Which of 10 crystals that contain chlorine comes to a density of 3.2 g/cm³, within 0.2 g/cm³, was determined through successive MACE-MPA-0 calculations in MACE 0.3.16, one candidate per run. The mean atomic mass of each candidate is already known and is listed in the following table.

```
candidate	structure	mean atomic mass (u)
Y2PBrCl2	Pmmm	60
SnPbSb2Cl2O4	Amm2	70
Li10PNCl4	Pm	16
Cs2AgSbCl6	Fm-3m	71
CsRbMg2Cl6	P-6m2	48
Mn2PCl	P-6m2	44
Hg2BiCl	R3m	161
CsPbCl3	cubic perovskite	89
LiCl	rock salt	21
MgCoPCl	I-4m2	37
```

Earlier results for crystals that contain chlorine show that those with a higher mean atomic mass mostly have a higher density, and this trend guided the choice.

The initial candidate, SnPbSb2Cl2O4, has a calculated density of 6.0 g/cm³. The value being too high, the search turns to Li10PNCl4, which has a lower mean atomic mass (16 u). Its calculated value is 1.6 g/cm³. The straight line connecting the two most recent results reaches the target at a mean atomic mass of about 36 u, so MgCoPCl, with 37 u, is calculated next. It gives 3.3 g/cm³. Its result meets the target of 3.2 g/cm³ within the tolerance, which identifies it as the crystal sought.